### Finding the thickness of a film with (110) faces that gives HgSe (zinc blende) a chosen electron affinity

Suppose we need the electron affinity of HgSe (zinc blende) to be 5.02 eV, within 0.02 eV. We find the thickness of a film with (110) faces that achieves this by calculating with PBEsol in VASP at one setting after another. Keep in mind that the search is limited to the settings 6.6, 8.8, 10.9 and 13.1 Å, because runs can only be carried out at these.

We begin at 10.9 Å and obtain 4.94 eV. The value is too low so far. Since one result says nothing about the direction, we try a second setting, 6.6 Å, and obtain 4.61 eV.

The last step went the wrong way, so we try 13.1 Å, on the other side. It gives 5.02 eV. That is close enough to the target of 5.02 eV, and no further runs were needed. In total the search took three runs.